Finding the pressure that sets the change in volume per atom of Ca3HfTiO7 (I4mm)

The target is a change in volume per atom of −6.600 % for Ca3HfTiO7 (I4mm), with a tolerance of 0.300 %. The pressure is varied, and each setting is calculated with r2SCAN in VASP. Only the values 4, 8, 12 and 16 GPa can be sampled in the calculations.

A first run at 4 GPa yields −2.386 %. Run one used the outermost setting, and the value came out too high. The remaining settings are all on one side. The search moved to 8 GPa. This run gave −4.509 %.

A straight line through the last two runs reaches the target at about 11.9 GPa. The nearest available setting is 12 GPa, which gives −6.430 %. This result lies close enough to the target of −6.600 %. The search stops after three runs.